Our goal is a crystal with an ionisation energy of 5.577 eV, allowing 0.100 eV either way. There are 9 films that contain indium to choose from, and each calculation, done with r2SCAN+rVV10 in the unnamed code, covers one of them.

The table below lists the band gap of each candidate, known from earlier calculations.

| candidate | crystal structure | film | band gap (eV) |
|---|---|---|---|
| ScIn2Cu3O6(010) | C2/m | 14.8 Å | 0.81 |
| In3SbAsP(100) | Imm2 | 8.7 Å | 0.91 |
| AlInO3(10-10) | P6_3/mmc | 8.5 Å | 1.97 |
| TaInO4(001) | P2/c | 5.2 Å | 3.39 |
| In2O3(11-20) | R-3c | 8.3 Å | 1.13 |
| YScInN3(110) | I4mm | 9.4 Å | 1.22 |
| In6SbAs2P3(10-10) | P31m | 19.2 Å | 0.87 |
| InAgS2(100) | Pna2_1 | 10.5 Å | 1.17 |
| ScInO3(0001) | R-3 | 4.7 Å | 2.59 |

For films that contain indium, earlier results show the band gap and the ionisation energy mostly rising together, so a larger band gap suggests a higher ionisation energy. That guides our choice.

The first candidate is YScInN3(110). Its ionisation energy comes out as 3.816 eV.

Being below the target, the result points to a larger band gap. For ScInO3(0001) (band gap 2.59 eV), the calculation gave 5.528 eV.

This crystal meets the target, and we have found it after two runs.